### Finding a crystal with a chosen mean nearest-neighbour distance among crystals of space group Fm-3m

This section searches 15 crystals of space group Fm-3m for one with a mean nearest-neighbour distance of 2.712 Å. A deviation of 0.030 Å is allowed. Each candidate is calculated separately with PBE in the unnamed code. The mean atomic mass does not need to be calculated. The table lists it for every candidate.

| candidate | mean atomic mass (u) |
|---|---|
| KHf2BiO6 | 70.1 |
| MnNi6S8 | 44.2 |
| Sc2ZrCoO6 | 33.6 |
| Sr2MgReO6 | 48.2 |
| KScTi2O6 | 27.6 |
| K2WCl6 | 52.7 |
| Cs2HgMoF6 | 67.6 |
| KLaSn2O6 | 51.1 |
| K3MoI6 | 97.5 |
| Ba2ZrNbO6 | 55.5 |
| MnFePt6 | 160.2 |
| Sc6Cr2CN | 40.0 |
| Rb2TaCl6 | 62.7 |
| Ba2NaOsO6 | 58.4 |
| LiInTl2F6 | 64.5 |

Among crystals of space group Fm-3m, a higher mean atomic mass mostly goes with a larger mean nearest-neighbour distance. This is known from earlier results. It helps us choose the next candidate. The search begins with Ba2NaOsO6. Its mean nearest-neighbour distance is 2.147 Å. The value lies below the target. A crystal with a higher mean atomic mass is therefore next. This is MnFePt6, at 160.2 u. The result is 2.771 Å. This is too high. The next choice is K3MoI6, which has a lower mean atomic mass of 97.5 u. Its result is 3.169 Å. The rule of thumb did not work for K3MoI6. Its result moved away from the target. Clearly, the mean atomic mass is not the only factor. The search goes on. Since the value is too high, the search moves to a lower mean atomic mass. The next candidate is Rb2TaCl6, with 62.7 u. It gives 2.694 Å. The target of 2.712 Å is met within the tolerance. The search over crystals took four runs.